The question was which of 9 crystals of three elements had a mean nearest-neighbour distance of 1.86 Å, within 0.02 Å. We calculated the mean nearest-neighbour distance one candidate at a time, with MACE-MPA-0 in MACE.

We already had the mean atomic mass of all candidates. Here it is.

\begin{tabular}{lrr}
\hline
candidate & structure & mean atomic mass (u) \\
\hline
HfNbSi2 & Pmmn & 81.89 \\
ZrVC2 & R-3m & 41.55 \\
Mn3Cr3O8 & R-3m & 32.06 \\
WMoO6 & P2\_1/m & 46.97 \\
ZrCrN2 & P-3m1 & 42.81 \\
LuGaPb & Imma & 150.63 \\
CuBiO2 & P4mm & 76.13 \\
MgReN2 & P6\_3/mmc & 59.63 \\
MnMoS3 & P2\_1/m & 49.41 \\
\hline
\end{tabular}

The choice followed earlier results for crystals of three elements. In these, the mean nearest-neighbour distance was mostly larger where the mean atomic mass was higher.

First came CuBiO2. Its mean nearest-neighbour distance was 2.12 Å.

This was too high. We picked WMoO6, with a lower mean atomic mass of 46.97 u. The result was 1.85 Å.

This was the crystal we were looking for. The search stopped.